The in-plane stress of NdS (rock salt) as a function of biaxial strain in the (001) plane

For NdS (rock salt), the biaxial strain in the (001) plane is sought at which the in-plane stress equals -4.279 GPa within a tolerance of 0.300 GPa. The in-plane stress is calculated with PBE using VASP. Calculations are available only at -2, -1, +1 and +2 %.

A first calculation at +1 % yields 1.199 GPa. More stretching needs more tensile stress, as is known. As the value so far is too high, the search continues with -2 %, which produces -4.143 GPa. The result meets the target of -4.279 GPa within the tolerance, so the search stops after two runs.